### Matching a target ionisation energy within a set of films with (001) faces

Which of 9 films with (001) faces has an ionisation energy of 6.00 eV, within 0.20 eV? Candidates are calculated one after another with PBE, run in Quantum ESPRESSO 7.5.

The candidates and their band gap, taken from earlier calculations:

```
candidate      crystal structure                    film  band gap (eV)
BiVO4(001)                I4_1/a                   8.8 Å          1.988
KNa2AuO2(001)               Pnnm                   4.0 Å          1.292
YSc4N5(001)                 I4/m                   6.9 Å          0.260
ZrHfO4(001)               P2_1/c                   8.1 Å          3.335
NaH(001)               rock salt                  16.8 Å          3.277
NaBiO2(001)                 C2/c                   7.2 Å          1.367
RbH(001)               rock salt                   6.0 Å          2.831
LiInO2(001)             I4_1/amd                   7.1 Å          0.896
YScAlN3(001)                   –  13 Å, Y at the surface          0.177
```

Earlier results for films with (001) faces show that those with a larger band gap mostly have a higher ionisation energy. This was used to guide the choice. For RbH(001), taken first, the ionisation energy is 3.51 eV. The result is too low, so a crystal with a larger band gap is taken next: ZrHfO4(001), with 3.335 eV. It gives 6.31 eV. A linear estimate from the last two results places the target near a band gap of 3.279 eV. The closest remaining candidate, NaH(001) at 3.277 eV, gives 4.21 eV. The search is closed with no result. The results and the guiding rule place the band gap of the wanted crystal between 3.277 eV and 3.335 eV. None of the candidates not yet tried has a band gap in that range. The closest was ZrHfO4(001), with 6.31 eV.